For HfC (rock salt), the task is to find the pressure at which the density comes to 13.7 g/cm³, give or take 0.1 g/cm³. The runs were done with PBEsol in the unnamed plane-wave code. Since the calculations can only be done at 0, 4, 8 and 16 GPa, the question really comes down to which of these settings gets closest.

Starting at 0 GPa, the value is 12.9 g/cm³. The current result is too low, and pressure raises the density. Putting those two together, the next setting to try was 8 GPa. It gave 13.3 g/cm³. A linear estimate from the last two runs suggests 16.0 GPa. I ran the nearest available setting, 16 GPa, and got 13.7 g/cm³. This is close enough to the target of 13.7 g/cm³, and the search ends after three runs.